# Finding the biaxial strain in the (001) plane that gives Cu2O (Pn-3m) the wanted in-plane stress

This search looks for the biaxial strain in the (001) plane at which the in-plane stress of Cu2O (Pn-3m) hits 0.275 GPa to within 0.060 GPa, using PBEsol as implemented in VASP. Calculations can be done at -1.5, -0.75, +0.75 and +1.5 %, and at no other setting.

Starting point: −0.75 %, which gives −0.308 GPa. The current result is too low. It helps to recall that more stretching needs more tensile stress. Following that, we moved to +1.5 %, with a result of 0.649 GPa. Fitting a straight line to the last two runs gives an estimate of about +0.62 %. We take +0.75 %, as close as we can get, and obtain 0.317 GPa. That is close enough to 0.275 GPa to count, so the search ends after three runs.